### Mean nearest-neighbour distance of ZrTi3O8 (P-4m2) as a function of biaxial strain in the (110) plane

The biaxial strain in the (110) plane at which the mean nearest-neighbour distance of ZrTi3O8 (P-4m2) comes to 1.9565 Å, within 0.0009 Å, is sought. Calculations were performed with PET-OMAD-S in UPET. No settings other than -3.6, -2.4, -1.2 and 0 % were considered in the calculations.

At 0 %, the first run yields 1.9606 Å. The next run used -2.4 %, which gave 1.9509 Å. This setting was chosen on the side indicated by physics, since stretching a crystal usually moves its atoms apart and the preceding value was too high. The target is estimated at about -1.0 % by a straight line through the two latest runs. The nearest setting that can be used is -1.2 %, and it gives 1.9567 Å. This value lies within the tolerance, so the search was concluded after three runs.